In this part we want to find the biaxial strain in the (0001) plane at which the maximum zone-centre phonon frequency without LO shift of Al2SbP (R3m) reaches 406.0 cm⁻¹, within 0.5 cm⁻¹. To answer this we ran calculations with PBE in CP2K 2026.2. The runs were limited to -1.6, -0.8, 0, +0.8 and +1.6 %, so no other settings were available to us.

At 0 %, the result is 404.5 cm⁻¹. That falls short of the target. To find out which direction helps, we made a second run at +1.6 % and got 400.6 cm⁻¹. A straight line through the last two runs reaches the target at about -0.62 %. The nearest setting we can use is -0.8 %, and it gives 406.8 cm⁻¹. In the end no setting worked. The settings -0.8 % and 0 % are neighbours, and 406.0 cm⁻¹ falls between their results, yet both miss the tolerance. The nearest is -0.8 %, giving 406.8 cm⁻¹, and a linear interpolation puts the target at roughly -0.52 %.